**Matching a target band gap within a set of crystals of three elements**

We want to find, among 10 crystals of three elements, one whose band gap is 0.60 eV to within 0.08 eV. Each candidate is calculated in turn with HSE06+D3(BJ) in VASP 6.6.1. The geometries were taken from an earlier relaxation with PBEsol. Each candidate's mean atomic mass is known in advance, as shown in the following table.

| candidate | structure | mean atomic mass (u) |
|---|---|---|
| B2AsN | P-4m2 | 27.6 |
| Na3AuO | Pm-3m | 56.4 |
| HgCdSe2 | P3m1 | 117.7 |
| Na7AgO4 | R-3m | 27.7 |
| Ga2InN3 | P-3m1 | 49.4 |
| GaIn2As3 | Cc | 87.4 |
| BeSO4 | I-4 | 17.5 |
| AuBiSe2 | P3m1 | 141.0 |
| GeSeS | C2 | 61.2 |
| GePbC2 | P-4m2 | 76.0 |

For crystals of three elements, earlier results suggest that the mean atomic mass and the band gap mostly move in opposite directions, so those with a higher mean atomic mass tend to have a smaller band gap. This guides the choice.

For Ga2InN3, the first candidate, the calculation yields 1.71 eV. Because the result is too high, we choose GePbC2 next, whose mean atomic mass of 76.0 u is higher. Its value is 1.28 eV. From a straight line through the previous two points, the target should correspond to a mean atomic mass near 118.1 u. HgCdSe2, with 117.7 u, is the closest candidate left and comes out at 0.64 eV. With this result the search is complete, as this crystal is the one we set out to find.